Target: a Fermi velocity of 2.643 ×10⁵ m/s ± 0.080 ×10⁵ m/s. Candidates: 14 crystals that contain platinum. Method: LDA, SIESTA 5.4.2, one candidate per run. The candidates and their volume per atom, as obtained in earlier calculations, are set out below.

| candidate | structure | volume per atom (Å³) |
|---|---|---|
| NiPtMo | Imm2 | 13.211 |
| VNiPt | Imm2 | 12.355 |
| CoNi2Pt | P2/m | 11.394 |
| PdPt3 | Cu3Au type | 14.575 |
| PtIr3 | P-6m2 | 14.193 |
| NiPt | R-3m | 12.672 |
| PtW | P4/mmm | 14.808 |
| FeNiPt | P3m1 | 12.239 |
| PdPtTeSe | Pmm2 | 23.395 |
| PtIr | R-3m | 14.204 |
| CuPt | Amm2 | 13.705 |
| CoPtSiGe | P4mm | 13.219 |
| Pt2Si | antifluorite | 15.001 |
| InTlPt | half-Heusler | 22.145 |

Among crystals that contain platinum, earlier calculations indicate that a larger volume per atom usually goes with a higher Fermi velocity, and the search is guided accordingly. Candidate 1: NiPt. Result: 3.331 ×10⁵ m/s. Since the value lies above the target, CoNi2Pt is chosen for its smaller volume per atom of 11.394 Å³. Its result is 2.650 ×10⁵ m/s. This is the crystal that was sought, and the search ends.